Calculations with WC in GPAW 26.7.0 are used to determine the biaxial strain in the (0001) plane at which KBiTe2 (R-3m) reaches a minimum direct gap of 1.103 eV, allowing a deviation of 0.005 eV. The calculations start from crystal structures that had already been relaxed with PBE. Calculations are available only at -0.8, 0, +0.8 and +1.6 %, so the answer can be given only in terms of these settings.

The first run, at +0.8 %, gives 1.141 eV.

The value lies above the target, but one run alone cannot show which way to go, and a second run at +1.6 % therefore follows. It gives 1.106 eV. The result is thus within the tolerance, which concludes the search after two runs.